Here I try to find, out of 13 crystals that contain tellurium, one whose volume per atom is 30.6 Å³ within 0.7 Å³. Each candidate is calculated separately with PBEsol in VASP.

For all candidates, the mean atomic mass is known in advance:

```
candidate   structure  mean atomic mass (u)
SrCaTe2        P4/mmm                    96
AlGaTeS2         Imm2                    58
Ba2TeO5          C2/c                    60
Sc2GeTe2S2      I-4m2                    69
Y4As2Te3        P-6m2                    99
Bi4Te3           R-3m                   174
Bi3SbTe3S3         Cm                   123
Zn2Cd3TeS4      I-4m2                    72
ZnHg3Te4         Amm2                   147
Bi4Te3           C2/m                   174
Mg10TeSe8S         Cm                    52
MoTeO6           I4/m                    40
Li3TlTeSe2     P4/mmm                    73
```

For crystals that contain tellurium, a higher mean atomic mass has mostly gone with a larger volume per atom in earlier results, and this guided my choice.

Li3TlTeSe2 comes first, and its volume per atom is 25.9 Å³. The result is too low. I move to a higher mean atomic mass and try Y4As2Te3 (99 u), which gives 30.2 Å³. It matches the target of 30.6 Å³, so the search ends with this crystal.